The substitution energy of 13 oxygen-doped crystals that contain nitrogen is calculated one candidate after another with PBE in the unnamed code, until one is within 0.10 eV of -4.26 eV.

From earlier calculations, the distance to the site's neighbours of each candidate is known. The values are given in the following table.

| candidate | crystal structure | defect | mean distance to neighbours (Å) |
|---|---|---|---|
| InN | wurtzite | O-doped, cell of 36 atoms | 2.260 |
| CrMo7N8 | Cm | O-doped, cell of 32 atoms | 2.273 |
| Hf3ZnN | Cmcm | O-doped, cell of 30 atoms | 2.285 |
| Ti5C2N3 | C2/m | O-doped, cell of 30 atoms | 2.211 |
| TaNbN2 | Imm2 | O-doped, cell of 32 atoms | 2.258 |
| Ca2InN | Cmcm | O-doped, cell of 32 atoms | 2.459 |
| Zr8CN7 | C2/m | O-doped, cell of 32 atoms | 2.373 |
| Zr2Hf2NbN5 | R3m | O-doped, cell of 40 atoms | 2.373 |
| Hf5C2N3 | R-3m | O-doped, cell of 30 atoms | 2.386 |
| Si3N4 | P31c | O-doped, cell of 28 atoms | 1.921 |
| Zr2Hf2N3 | R3m | O-doped, −0.8% biaxial strain in the (0001) plane, cell of 28 atoms | 2.349 |
| Si3Ge3N8 | P-6 | O-doped, cell of 42 atoms | 1.900 |
| HfWN2 | P-6m2 | O-doped, cell of 36 atoms | 2.283 |

Among oxygen-doped crystals that contain nitrogen, a larger distance to the site's neighbours has mostly gone together with a lower substitution energy in earlier results, and the choice was made accordingly.

The first calculation is for O-doped Zr8CN7 and gives -1.63 eV. Too high a value calls for a larger distance to the site's neighbours. The next candidate, O-doped Ca2InN with 2.459 Å, gives -4.28 eV. O-doped Ca2InN meets the target with -4.28 eV.